This section traces a search for the biaxial strain in the (0001) plane at which the minimum direct gap of MgZn6Se7 (R3m) equals 1.44 eV, within 0.01 eV, based on PBE+D3(BJ) calculations performed in SIESTA. The crystal structures entering these calculations had been relaxed with PBE in a prior step. Calculations are available only at the following settings: -0.8, 0, +0.8 and +1.6 %.

Starting at 0 %, the result is 1.42 eV.

The value is too low, but with only one point the direction is unclear. A run at −0.8 % gives 1.44 eV. This meets the target of 1.44 eV within the tolerance, which concludes the search after two runs.